The question here is which of 11 crystals with the spinel structure has a maximum zone-centre phonon frequency without LO shift of 210.0 cm⁻¹, within 20.0 cm⁻¹. The maximum zone-centre phonon frequency without LO shift is calculated one candidate at a time with PET-OMat-S in UPET 0.3.1.

The mean atomic mass of each candidate is already known and is listed in the table below.

```
candidate  mean atomic mass (u)
SiSn2O4                    47.1
Al2CoO4                    25.3
ZnCr2Te4                   97.1
CrGa2O4                    36.5
Cr2NiSe4                   68.4
MgIn2O4                    45.4
ZnAl2S4                    35.4
Ga2FeO4                    37.0
Al2CdS4                    42.1
Ni2AgTe4                  105.1
TiNi2O4                    32.7
```

Among crystals with the spinel structure, the maximum zone-centre phonon frequency without LO shift has mostly been found to decrease as the mean atomic mass becomes higher in earlier results, so this helped decide which candidate to try next.

1. The search starts with Al2CoO4, which gives 744.2 cm⁻¹.
2. The value is too high. The next choice is therefore ZnCr2Te4, which has a higher mean atomic mass of 97.1 u, and its result is 244.2 cm⁻¹.
3. A straight line through the two latest results points to a mean atomic mass near 102.0 u. The remaining candidate closest to this is Ni2AgTe4 (105.1 u). The calculation yields 216.6 cm⁻¹.

This matches the target of 210.0 cm⁻¹ within the tolerance, so the search among the crystals ends here.